# Choice of biaxial strain in the (010) plane for a target mean nearest-neighbour distance in Mg2ZnO3 (Immm)

This entry determines, by PBEsol calculations in VASP, the biaxial strain in the (010) plane at which Mg2ZnO3 (Immm) attains a mean nearest-neighbour distance of 2.081 Å within 0.003 Å. Calculations can be done at -2.4, -1.6, -0.8 and 0 % and at no other settings.

A first calculation at 0 % yields 2.103 Å.
Because stretching a crystal usually moves its atoms apart, a value that is too high tells me which side to search. I choose -0.8 % and obtain 2.091 Å.
From the last two runs, a straight line points to about -1.47 %. At -1.6 %, the nearest available setting, the result is 2.075 Å.
Since the settings -1.6 % and -0.8 % are adjacent and bracket 2.081 Å without either coming within the tolerance, no setting satisfies the target. I take -1.6 %, with 2.075 Å, as the closest result. Linear interpolation between the two suggests about -1.30 %.